# Finding the biaxial strain in the (10-10) plane at which NaSnP (P6_3mc) has a given minimum optical phonon frequency

The task is to find the biaxial strain in the (10-10) plane at which NaSnP (P6_3mc) has a minimum optical phonon frequency of 27.8 cm⁻¹. A deviation of 0.6 cm⁻¹ is allowed. Each run is a calculation with PBE, done in the unnamed plane-wave code. Calculations are available only at 0, +1, +2 and +3 %.

The first setting is 0 %. The value there is 32.5 cm⁻¹.

The first run used a setting at one end of the range, and its value is too high. Only settings on one side remain. The next run uses +2 %. It gives 26.5 cm⁻¹.

Now the target is bracketed by 0 % and +2 %. A run at +1 % gives 29.6 cm⁻¹.

The answer is that no available setting works. The target 27.8 cm⁻¹ lies between the results of the neighbours +1 % and +2 %, and both are outside the tolerance. The closest is +2 %, giving 26.5 cm⁻¹. A straight line through the two results reaches the target near +1.6 %.